## Looking among crystals that contain platinum for one with the wanted density of states near the Fermi level

Which of these 8 crystals that contain platinum has a density of states near the Fermi level of 0.393 states/eV per atom, within 0.020 states/eV per atom? To find out, I calculate the density of states near the Fermi level for one candidate at a time with WC+SOC in Elk. The structures used here come from an earlier relaxation with PBEsol, not with the method used for these values. We already know the mean atomic mass of all the candidates. They are listed here:

| candidate | structure | mean atomic mass (u) |
|---|---|---|
| LiInPtSn | F-43m | 108.9 |
| InPt3 | Cu3Au type | 175.0 |
| MnPtSb | half-Heusler | 123.9 |
| LiAlPtSn | F-43m | 86.9 |
| LiCdPtSn | F-43m | 108.3 |
| GaPt3 | Cu3Au type | 163.7 |
| ZnPt3 | Cu3Au type | 162.7 |
| LiMgPtSn | F-43m | 86.3 |

The choice was guided by earlier results for crystals that contain platinum, where those with a higher mean atomic mass mostly had a higher density of states near the Fermi level.

First came LiCdPtSn. Its density of states near the Fermi level came out at 0.247 states/eV per atom. The result lies below the target. The next candidate was MnPtSb, with a higher mean atomic mass of 123.9 u, and it gave 0.269 states/eV per atom. Since the result is below the target, I moved to a higher mean atomic mass and took ZnPt3 (162.7 u), which gave 0.899 states/eV per atom. The short version is that the search found nothing. Its guiding rule and the values we have so far point to a mean atomic mass between 123.9 u and 162.7 u for the crystal we are after. Among the candidates still untried, none has a value in that interval. Of everything we computed, MnPtSb was nearest, at 0.269 states/eV per atom.